Calculations with MACE-MPA-0 in MACE 0.3.16 are used to determine the pressure at which AlGaInP3 (Cm) has a lattice parameter b of 3.97 Å, within 0.01 Å. Runs can be carried out at 0, 1, 2 and 4 GPa, and at no other settings.

At 0 GPa, the initial calculation yields 4.00 Å.
It is known that pressure usually shortens the lattice parameters. With the current value too high, the search therefore continues at 2 GPa, where the result is 3.97 Å.
That value is acceptable, and the search is complete.